This search sought the strain along [1-100] under uniaxial stress giving NaLiTa2O6 (R32) a volume per atom of 11.915 Å³, within 0.020 Å³. All runs used PET-OMat-S with UPET 0.3.1. Runs were possible only at 0, +1.5, +3 and +4.5 %.

The first run, at 0 %, gave 11.604 Å³. The last value came out too low. As stretching a crystal usually gives it more volume, the appropriate side was clear, and +1.5 % produced 11.704 Å³.

A straight line through the last two runs reached the target at about +4.7 %. The nearest available setting, +4.5 %, gave 11.924 Å³. As this lay within the tolerance, the search stopped here, having used three runs.

Below is the full sequence of runs, given in the order they were performed.

| strain (%) | volume per atom (Å³) |
|---|---|
| 0 | 11.604 |
| 1.5 | 11.704 |
| 4.5 | 11.924 |